Target: a volume per atom of 12.71 Å³ for Sr2TiNbO6 (P4/mmm), within 0.01 Å³. The setting varied is biaxial strain in the (001) plane, and each run is carried out with PBEsol in VASP. Runs are possible at 0, +0.5, +1 and +1.5 % and at no other setting.

The search begins with a run at +0.5 %. The result is 12.53 Å³. At this point the result is too low. It is known that stretching a crystal usually gives it more volume, so the search moves to +1 %, obtaining 12.62 Å³. Drawing a straight line through the two most recent points suggests about +1.50 %. The closest setting that can be used is +1.5 %, yielding 12.71 Å³. That is within the tolerance of the target value, and no further runs are needed.